### Finding the share of Si replaced by Ge at which NiSi (Pnma) reaches a target distance to the site's neighbours

At what share of Si replaced by Ge does NiSi (Pnma) reach a distance to the site's neighbours of 2.4763 Å, within 0.0030 Å? Calculations with MACE-MPA-0 in MACE 0.3.16 can answer that, as follows. Of all the settings one might want, only 0, 6.25, 12.5 and 25 % can actually be computed.

A first run at 0 % comes out at 2.4200 Å. At an end of the range, the first value was too low. There is nothing further out to try, so the search steps inward to 12.5 %, where the value is 2.4842 Å. The target lies between the results at 0 % and 12.5 %, so the next run is at 6.25 %, between the two. It gives 2.4767 Å. This result is close enough to 2.4763 Å, and the search ends after three runs.